The question considered here is which of 11 crystals that contain vanadium reaches a net spin moment per atom of 0.175 μB to within 0.010 μB. Calculations in VASP with PBE address it, candidate by candidate.

Values of the density of states near the Fermi level, obtained in earlier calculations, are available for all candidates and are given below.

\begin{tabular}{lr}
\hline
candidate & DOS within 0.2 eV of the Fermi level (states/eV per atom) \\
\hline
TiVP2 (Imm2) & 0.915 \\
VSi4C5 (R3m) & 0.209 \\
VMnN2 (R-3m) & 0.703 \\
VWSi2 (Pmc2\_1) & 0.588 \\
V2CdGeO6 (R3) & 0.602 \\
Ba2VBiO6 (P4/mmm) & 0.190 \\
V2FeSi (Heusler) & 1.125 \\
TiV3SnC3 (P3m1) & 0.824 \\
BaSrV2S6 (P-6m2) & 0.685 \\
ZrHfVO6 (P3m1) & 0.338 \\
VIn2CS (P-6m2) & 0.643 \\
\hline
\end{tabular}

The choice of candidates draws on earlier results for crystals that contain vanadium, which indicate that a higher density of states near the Fermi level mostly goes together with a larger net spin moment per atom.

As the first candidate, ZrHfVO6 is calculated, yielding a net spin moment per atom of 0.111 μB.

To raise the result, a candidate with a higher density of states near the Fermi level is selected, namely VWSi2 (0.588 states/eV per atom). It yields 0.181 μB.

This crystal is therefore the one that was sought, and the search ends after two runs.